Target effective electron mass search in crystals of space group Pm-3m

This search goes through 11 crystals of space group Pm-3m, calculating the effective electron mass of each in turn with PBE in VASP, until one reaches 0.379 mₑ within 0.008 mₑ.

Each candidate's band gap, known from earlier calculations, is shown in the table.

```
candidate	band gap (eV)
Ca3PI3	1.341
Ba4Se3S	2.064
Li4Br3Cl	5.203
Al3InN4	1.854
Ba4Se3O	1.385
Ca3PCl3	1.846
BaPb3Se4	0.656
CaZr8Pb7O24	2.504
Ba7CaZr8O24	3.141
Ba3CdF8	4.515
Sc3InN4	0.506
```

Earlier results for crystals of space group Pm-3m show that those with a larger band gap mostly have a larger effective electron mass. This guides the choice.

Starting with Ca3PCl3 gives 0.466 mₑ.

Since the result exceeds the target, BaPb3Se4 follows, with a smaller band gap of 0.656 eV, and yields 0.142 mₑ.

Linear estimate: a band gap near 1.526 eV. The closest remaining candidate is Ba4Se3O at 1.385 eV, which yields 0.435 mₑ.

Drawing a straight line through the last two points suggests a band gap of roughly 1.246 eV, so Ca3PI3 (1.341 eV) is next. It gives 0.381 mₑ.

That matches the target of 0.379 mₑ, so this is the crystal the search was looking for. Total: four runs.